The search covers 8 films with (111) faces. The goal is an ionisation energy of 3.486 eV, within 0.100 eV. One by one, candidates get an r2SCAN calculation in VASP. Earlier calculations supply one number per candidate: its band gap. The table gives these numbers.

```
candidate,crystal structure,film,band gap (eV)
Si(111),diamond,"12.6 Å, H-capped",1.201
K2Te(111),antifluorite,19.0 Å,2.538
Mg2Si(111),antifluorite,14.6 Å,0.709
C(111),diamond,"16.5 Å, H-capped",3.023
SrF2(111),fluorite,16.6 Å,7.243
Mg2Ge(111),antifluorite,7.3 Å,1.016
Rb2TeCl6(111),Fm-3m,6.1 Å,2.960
CeO2(111),fluorite,6.3 Å,2.072
```

Earlier results give a useful hint, at least for films with (111) faces. The band gaps and ionisation energies mostly move together. So a candidate with a larger band gap likely has a higher ionisation energy. K2Te(111) comes first. It gives 3.645 eV. The result is above the target. We turn to a crystal with a smaller band gap: Si(111), at 1.201 eV. Its result is 4.911 eV. This goes the wrong way. Si(111) did not follow the trend, which shows that the band gap alone does not decide. We continue. To bring the value down, we need a smaller band gap. Mg2Si(111) has 0.709 eV and gives 3.353 eV. A linear estimate puts the ideal band gap at about 0.751 eV. Among those left, Mg2Ge(111) is nearest with 1.016 eV. It gives 3.425 eV. That is close enough to 3.486 eV. The search among the crystals ends here.